## Screening of crystals of space group R3m that contain arsenic for a given lattice parameter a

This section searches 8 crystals of space group R3m that contain arsenic for a lattice parameter a of 4.1069 Å ± 0.0100 Å. Calculations use vdW-DF-C09 in SIESTA, one candidate at a time. Mean atomic mass of the candidates, known in advance:

```json
[
  {"candidate": "Al5As2P3", "mean atomic mass (u)": 37.8},
  {"candidate": "In7As3P4", "mean atomic mass (u)": 82.3},
  {"candidate": "Ga5SbAs4", "mean atomic mass (u)": 77.0},
  {"candidate": "In5As2P3", "mean atomic mass (u)": 81.7},
  {"candidate": "GaBAs2", "mean atomic mass (u)": 57.6},
  {"candidate": "Al8SbAs2P5", "mean atomic mass (u)": 40.1},
  {"candidate": "Al7As3P4", "mean atomic mass (u)": 38.4},
  {"candidate": "Ga7As3P4", "mean atomic mass (u)": 59.8}
]
```

In earlier results for crystals of space group R3m that contain arsenic, mean atomic mass and lattice parameter a mostly rise together: a higher mean atomic mass means a larger lattice parameter a. This informs which candidate is tried.

First calculated: Al8SbAs2P5, with a lattice parameter a of 3.9864 Å.

Since the value is below the target, GaBAs2 is chosen for its higher mean atomic mass (57.6 u). Result: 3.7125 Å.

GaBAs2 does not follow the rule of thumb: its result lies further from the target. Mean atomic mass alone does not determine the outcome. Since the value is below the target, In7As3P4 is chosen for its higher mean atomic mass (82.3 u). Result: 4.2549 Å.

Linear estimate from the last two results: mean atomic mass ≈ 75.6 u. Nearest remaining candidate: Ga5SbAs4 (77.0 u), result 4.1100 Å.

The crystal sought has been found, after four runs.